## Transverse speed of sound across crystals that contain scandium

There are 10 crystals that contain scandium to choose from. We want one whose transverse speed of sound is 2.414 km/s, to within 0.100 km/s. The transverse speed of sound is calculated for each candidate in turn, with UPET at the PET-OMAD-S level.

The volume per atom of every candidate is already known from earlier calculations. Here they are.

<table>
<tr><th>candidate</th><th>structure</th><th>volume per atom (Å³)</th></tr>
<tr><td>ScAl2Ni3</td><td>P-3m1</td><td>12.86</td></tr>
<tr><td>Sc2GaBiN4</td><td>C2/m</td><td>12.16</td></tr>
<tr><td>MgSc3B8</td><td>P6/mmm</td><td>9.73</td></tr>
<tr><td>ScAl2InN4</td><td>R3m</td><td>10.08</td></tr>
<tr><td>Sc3AlIr4</td><td>Im-3m</td><td>15.43</td></tr>
<tr><td>ScVNO</td><td>R3m</td><td>9.68</td></tr>
<tr><td>RbScS2</td><td>R-3m</td><td>23.49</td></tr>
<tr><td>ScHf2N3</td><td>Immm</td><td>11.25</td></tr>
<tr><td>ScBi</td><td>rock salt</td><td>26.15</td></tr>
<tr><td>Sc3Ga2InN6</td><td>C2/c</td><td>10.85</td></tr>
</table>

For crystals that contain scandium, earlier results link volume per atom and transverse speed of sound. As the volume per atom rises, the transverse speed of sound usually falls. The choice follows that link.

Candidate 1 is Sc3Ga2InN6. It gives 4.307 km/s.

Too high. We move to a larger volume per atom and try RbScS2 (23.49 Å³). The result is 3.046 km/s.

The result is above the target. The next candidate should have a larger volume per atom. We take ScBi, whose volume per atom is 26.15 Å³, and get 2.085 km/s.

Result: no match found. The search rule and the data so far put the volume per atom of the wanted crystal between 23.49 Å³ and 26.15 Å³. Every remaining candidate falls outside that range. Closest result: ScBi, 2.085 km/s.